At which share of Pt replaced by Rh does the entropy at 298 K of Pt (fcc) come to 38.3 J/(K·mol of atoms), within 0.5 J/(K·mol of atoms)? Calculations with PBEsol in VASP 6.6.1 answer this. Runs can only be set up at the following settings: 0, 25, 50, 75 and 100 %.

The first run, at 75 %, gives 32.9 J/(K·mol of atoms).
At this point the result is too low, but one run cannot show the direction. A second run at 25 % yields 38.0 J/(K·mol of atoms).
Since this is within the tolerance, no further runs are needed. In total the search took two runs.